## A screen of films with (100) faces that contain indium by work function

Which of 10 films with (100) faces that contain indium has a work function of 2.811 eV, within 0.020 eV? This is answered by calculating the work function of one candidate at a time, with PBEsol in GPAW 26.7.0. Previous calculations provide the mean nearest-neighbour distance of each candidate. They are summarised in the table below.

| candidate | crystal structure | film | mean nearest-neighbour distance (Å) |
|---|---|---|---|
| Al6In(100) | C2/m | 14.2 Å | 2.790 |
| InFe2Sb(100) | P2_1 | 10.0 Å | 2.523 |
| InBi(100) | P4/nmm | 9.8 Å | 3.098 |
| In3AsP2(100) | I4/mmm | 7.8 Å | 2.649 |
| Na3In(100) | I4/mmm | 7.3 Å | 3.259 |
| In5Bi3P2(100) | – | 12 Å, P at the surface | 2.800 |
| InAg(100) | – | 7 Å, In at the surface | 2.894 |
| InCuAg2(100) | I-4m2 | 4.0 Å | 2.692 |
| MgMn2InGe2(100) | – | 8 Å, In at the surface | 2.552 |
| In5Bi3As2(100) | – | 12 Å, As at the surface | 2.866 |

Among films with (100) faces that contain indium, earlier results suggest that the work function mostly falls as the mean nearest-neighbour distance rises. The search uses this to choose the next candidate.

The first candidate is Al6In(100), and its work function comes out as 4.032 eV. To bring the result down, the search picks a crystal with a larger mean nearest-neighbour distance: Na3In(100) (3.259 Å). It gives 2.823 eV. It matches the target of 2.811 eV, so the search ends here.